The task is to find the strain along [010] under uniaxial stress at which B5P4N (Cm) has a minimum direct gap of 2.198 eV, within 0.006 eV. Calculations with GFN1-xTB in tblite provide the answer. You can run the calculation only at -3, -2, -1 and 0 %.

The first run, at −3 %, gives 2.218 eV. The first value is too high, and the setting behind it already lies at the edge of the range. The remaining candidates all lie on one side, and −1 % comes next. It yields 2.155 eV.

The last two runs, joined by a straight line, suggest about −2.4 %. The closest available choice is −2 %, and it yields 2.199 eV. This lies within the tolerance, so the search stops.